**Search over strain along [001] under uniaxial stress for a target transverse strain of MgZn2O3 (Imm2)**

Calculations with rigid-ion Morse, performed in LAMMPS, were used to establish at which strain along [001] under uniaxial stress the transverse strain of MgZn2O3 (Imm2) came to -0.80 % within a tolerance of 0.10 %. No settings other than -2.4, -1.2, +1.2 and +2.4 % could be used for the runs.

A first calculation was carried out at -2.4 % and gave 1.10 %. The current value was too high, and because a crystal that is stretched in one direction usually shrinks across it, the search turned to the side this implied. At +1.2 % the result was -0.54 %. The direction of the last step was correct, but the target had not yet been reached. A run at +2.4 % gave -1.07 %. The search therefore found no suitable setting. Of the two neighbouring settings +1.2 % and +2.4 %, whose results lay on either side of the target of -0.80 %, +1.2 % was closer, with -0.54 %. Linear interpolation gave an estimate of about +1.8 %.

Every run mentioned above appears in the following table, arranged in the order of execution.

<table>
<tr><th>strain (%)</th><th>transverse strain (%)</th></tr>
<tr><td>-2.4</td><td>1.10</td></tr>
<tr><td>1.2</td><td>-0.54</td></tr>
<tr><td>2.4</td><td>-1.07</td></tr>
</table>